Which of 9 crystals that contain aluminium has a band gap of 2.3 eV, within 0.1 eV? Band gap is calculated for one candidate at a time with PBEsol+D3(BJ)-ATM in the unnamed code.

Values of the volume per atom, known from earlier calculations, are:

| candidate | volume per atom (Å³) |
|---|---|
| YAlO3 (Imma) | 9.9 |
| LiAlO2 (P4_12_12) | 10.2 |
| AlN (zinc blende) | 10.3 |
| YAlO3 (I4/mcm) | 9.8 |
| Ga3AlN4 (P-43m) | 11.0 |
| Al2AsP (P3m1) | 21.1 |
| AlGaIn2O6 (P-6m2) | 11.1 |
| GaAlN2 (P-4m2) | 10.8 |
| Al4GaAs4P (R3m) | 21.8 |

In earlier results for crystals that contain aluminium, volume per atom and band gap mostly move in opposite directions: a larger volume per atom means a smaller band gap. This informs which candidate is tried.

The first candidate is YAlO3 (I4/mcm). Its band gap is 3.6 eV.

Above target. A candidate with a larger volume per atom is taken: AlGaIn2O6, volume per atom = 11.1 Å³, giving 1.9 eV.

Fitting a straight line to the last two points gives a volume per atom of about 10.8 Å³. GaAlN2, at 10.8 Å³, is the nearest match left. It yields 2.9 eV.

The value is too high. Ga3AlN4, whose volume per atom is larger at 11.0 Å³, is calculated next and gives 2.4 eV.

The result matches 2.3 eV, so this crystal is the one sought. The search ends after four runs.